For MoSe2 (P6_3/mmc), the question was at which biaxial strain in the (0001) plane its maximum zone-centre phonon frequency without LO shift would equal 358.49 cm⁻¹, within 0.40 cm⁻¹. It was answered with PBE+D3(BJ) calculations run in VASP 6.6.1. Runs were possible only at -4.5, -3, -1.5 and 0 %.

The first calculation was done at -3 % and gave 356.24 cm⁻¹.

The result lay below the target, and a second point was needed to find the direction. At 0 % the value was 350.05 cm⁻¹.

A straight line through the last two runs reached the target at about -4.1 %. The nearest available setting was -4.5 %, which gave 358.35 cm⁻¹.

This met the target within the tolerance. In all, three runs were made.